We ask at which pressure the lattice parameter b of CaZr2PbO6 (Amm2) reaches 7.949 Å, within 0.010 Å. We answer this with PBEsol calculations in Quantum ESPRESSO. Calculations are available only at 0, 4, 8 and 16 GPa.

We begin with 0 GPa, which gives 8.090 Å.
The current result is too high. It is known that pressure usually shortens the lattice parameters. This points to 8 GPa, which yields 7.952 Å.
The target, 7.949 Å, is thus met within the tolerance. In total the search took two runs.